### Target ionisation energy among films with (001) faces

The question is which of 14 films with (001) faces has an ionisation energy of 6.119 eV, within 0.090 eV. The ionisation energy is calculated for one candidate at a time with PBE in VASP. Values of band gap, known for each candidate from previous calculations, are summarised in the following table.

| candidate | crystal structure | film | band gap (eV) |
|---|---|---|---|
| ZrHfO4(001) | P2_1/c | 10.8 Å | 3.527 |
| Si2GeN4(001) | P2_1/m | 13.6 Å | 1.560 |
| MgSiO3(001) | C2/c | 9.9 Å | 2.987 |
| PbCO3(001) | Pnma | 17.1 Å | 3.241 |
| LuScO3(001) | C2/m | 5.9 Å | 3.718 |
| Ag2SO4(001) | Fddd | 12.3 Å | 1.380 |
| MgTiN2(001) | Pnma | 3.6 Å | 1.955 |
| Ge(001) | P4_32_12 | 8.9 Å, H-capped | 1.300 |
| Si2SeO3(001) | – | 7 Å, Se at the surface | 2.404 |
| TiO2(001) | Pbcn | 4.9 Å | 2.499 |
| SiGe2(001) | Cmcm | 6.6 Å, H-capped | 0.787 |
| PbSeO3(001) | P2_1/m | 12.8 Å | 3.308 |
| KClO4(001) | Pnma | 7.4 Å | 5.482 |
| Na3AsS4(001) | P-42_1c | 10.8 Å | 1.842 |

Earlier results for films with (001) faces show that those with a larger band gap mostly have a higher ionisation energy. This was used to guide the choice of candidates.

A first calculation for Ge(001) yields 5.130 eV. The result is below the target. MgSiO3(001), whose band gap is larger (2.987 eV), is calculated next, and 6.160 eV is obtained. The target of 6.119 eV is met within the tolerance, so this crystal is the one that was looked for.